Problem: at which biaxial strain in the (0001) plane does the maximum zone-centre phonon frequency without LO shift of InTe (P-6m2) reach 205.9 cm⁻¹, within 0.5 cm⁻¹? I answer this with PBE+D3(BJ) calculations in GPAW 26.7.0. I can only carry out calculations at -1.5, -0.75, 0, +0.75 and +1.5 % and at no other setting.

A first run at 0 % yields 203.5 cm⁻¹.

This is too low, and one run does not tell me which way to go, so I try -0.75 %. It gives 205.6 cm⁻¹. That is within tolerance: -0.75 % gives 205.6 cm⁻¹. I made two runs to get here.